## Finding a crystal with a target band gap among crystals that contain nitrogen

We look for a band gap of 3.777 eV, within 0.100 eV, among 15 crystals that contain nitrogen, calculating one candidate at a time with PBEsol+D3 in SIESTA. The structures themselves were relaxed with PBE, not with the method used for the values.

Here are the candidates with their known mean atomic mass:

```
candidate          mean atomic mass (u)
InN (wurtzite)                    64.41
AlIn6BP6N2 (Imm2)                 58.79
Al5GaN6 (P31m)                    24.06
Al2GaPN2 (P2_1)                   30.45
GaN (P6_3/mmc)                    41.87
Si2Ge2SN4O (Cm)                   30.55
Al5GaN6 (Cm)                      24.06
Si3N4 (I-43d)                     20.04
Sn3N4 (P6_3/m)                    58.88
Al2Ga2P3N (C2)                    37.54
Al4B2P5N (P1)                     24.87
Al3Ga4InN8 (R-3m)                 36.67
Al2Ga2P3N (Cm)                    37.54
InAlN2 (R3m)                      42.45
AlB5P5N (P31m)                    20.83
```

Earlier results show a rule for crystals that contain nitrogen: if the mean atomic mass is higher, the band gap is mostly smaller. The choice follows this rule.

1. The calculation for AlB5P5N, the first candidate, gives 0.438 eV.
2. The result is below the target, so we move to a lower mean atomic mass. The crystal Si3N4, at 20.04 u, gives 3.809 eV.

So this is the crystal we wanted, found after two runs.